Searching crystals of space group P-4m2 for a target transverse speed of sound

One at a time, 12 crystals of space group P-4m2 are calculated with LDA in CP2K 2026.2 until one gives a transverse speed of sound of 2.78 km/s within 0.06 km/s. The table below lists the known mean atomic mass of every candidate.

```
candidate,mean atomic mass (u)
InBN2,38
GaInBi2,151
AlInP2,51
Al2GaInSb4,91
In2AsP,84
GePbC2,76
Ga2AsP,61
CuInS2,61
ZrTiCo2Sb2,83
Al2AsP,40
SiGeSn2,85
Zn2SeS,60
```

Among crystals of space group P-4m2, a higher mean atomic mass has mostly gone with a lower transverse speed of sound in earlier results. The choice of candidates follows this trend.

The first candidate, Al2AsP, gives a transverse speed of sound of 3.83 km/s. A higher mean atomic mass is needed, and ZrTiCo2Sb2 (83 u) is calculated next, returning 3.20 km/s. Next is Al2GaInSb4, whose mean atomic mass of 91 u is higher. Its result is 2.42 km/s. From a straight line through the two latest points, the target lies near a mean atomic mass of 87 u. We calculate SiGeSn2, at 85 u, and obtain 2.79 km/s. At 2.79 km/s, the value for SiGeSn2 satisfies the target.